## Target band gap for Al4Sb3P (P-4m2): scan of shear strain between [001] and [110]

At which shear strain between [001] and [110] does the band gap of Al4Sb3P (P-4m2) reach 0.727 eV within 0.004 eV? Determined by calculations with PBEsol in ABINIT. Calculations can be run at 0, +1.5, +3 and +4.5 % and at no other settings.

At 0 %: 0.739 eV. The first run used the extreme setting, and its value was too high, so only settings on one side remain. Next is +1.5 %, giving 0.719 eV. The target 0.727 eV lies between the results for 0 % and +1.5 %, yet both miss the tolerance. The nearest is +1.5 %, at 0.719 eV. Interpolating linearly gives roughly +0.9 %.